Here's a search through 9 films that contain fluorine for an electron affinity of 6.794 eV (tolerance 0.200 eV). Each electron affinity is a PBEsol calculation in Quantum ESPRESSO, done one candidate at a time.

For each candidate, the mean nearest-neighbour distance is already available from earlier calculations:

```json
[
  {"candidate": "NaCoF4(010)", "crystal structure": "Cmmm", "film": "3.6 Å", "mean nearest-neighbour distance (Å)": 1.9648},
  {"candidate": "BaSrNF(11-20)", "crystal structure": "R3m", "film": "5.8 Å", "mean nearest-neighbour distance (Å)": 2.4337},
  {"candidate": "CsKSiF6(110)", "crystal structure": "F-43m", "film": "6.1 Å", "mean nearest-neighbour distance (Å)": 1.9480},
  {"candidate": "CsNbF6(11-20)", "crystal structure": "R-3", "film": "8.0 Å", "mean nearest-neighbour distance (Å)": 2.0389},
  {"candidate": "MnF2(001)", "crystal structure": "rutile", "film": "9.9 Å", "mean nearest-neighbour distance (Å)": 2.0224},
  {"candidate": "RhF3(11-20)", "crystal structure": "R-3c", "film": "9.8 Å", "mean nearest-neighbour distance (Å)": 1.9438},
  {"candidate": "SrF2(110)", "crystal structure": "fluorite", "film": "16.3 Å", "mean nearest-neighbour distance (Å)": 2.4507},
  {"candidate": "SrBrF(100)", "crystal structure": "P4/nmm", "film": "6.3 Å", "mean nearest-neighbour distance (Å)": 2.6530},
  {"candidate": "CsKF2(110)", "crystal structure": "P4/mmm", "film": "11.4 Å", "mean nearest-neighbour distance (Å)": 2.7166}
]
```

The earlier results for films that contain fluorine point to a trend: a larger mean nearest-neighbour distance mostly goes along with a smaller electron affinity. That's what guides the choice here. Starting with SrBrF(100), the calculated electron affinity is 1.643 eV. Too low means going to a smaller mean nearest-neighbour distance. For NaCoF4(010) (mean nearest-neighbour distance 1.9648 Å) the result is 6.628 eV. This one meets the target of 6.794 eV, so the search ends here after two runs.